Al2GaAs3 (P3m1): choice of strain along [1-100] under uniaxial stress for a target transverse strain

GFN1-xTB calculations in tblite are used to find the strain along [1-100] under uniaxial stress that gives Al2GaAs3 (P3m1) a transverse strain of −0.26 %. A result within 0.05 % counts as a match. Only -1.6, -0.8, +0.8 and +1.6 % can be used as settings.

The first run, at +1.6 %, gives −0.46 %. A value that is too low calls for a change of setting. It is known that a crystal that is stretched in one direction usually shrinks across it. This points to −0.8 %. With −0.8 %, the value is 0.24 %. By a straight line through the last two results, the target lies at about +0.91 %. +0.8 % is the nearest setting that can be used. It gives −0.23 %. That is within the allowed distance from −0.26 %. The search is complete.